Here the goal is an electronic permittivity of 4.1, to within 0.2, and the candidates are 12 crystals of space group I4_1md. Using PBE in VASP, we calculate them one at a time. The table below collects the band gap of each candidate, taken from earlier calculations.

| candidate | band gap (eV) |
|---|---|
| B2TeS2 | 1.807 |
| Ga2TeS2 | 1.999 |
| SnSiO4 | 2.115 |
| NaLuSeS | 1.965 |
| Ba2O3 | 2.965 |
| CaMgF4 | 6.561 |
| ZrTiO4 | 2.309 |
| CaMgHN | 1.589 |
| HfTiO4 | 2.331 |
| NbNO | 1.140 |
| HfSnO4 | 2.070 |
| TiSiO4 | 1.565 |

The choice is guided by a pattern seen earlier in crystals of space group I4_1md. Those whose band gap is larger mostly have a lower electronic permittivity.

The search begins with B2TeS2, giving 8.3.

The value lies above the target. A crystal with a larger band gap should help, so CaMgF4 (6.561 eV) is next, giving 2.0.

That falls short of the target, which points to a smaller band gap. The choice is HfTiO4, with a band gap of 2.331 eV, and it comes out at 6.1.

The result is above the target, so we turn to a crystal with a larger band gap, namely Ba2O3 (2.965 eV), which gives 4.0.

With this result, the search is over: this is the crystal we wanted, found after four runs.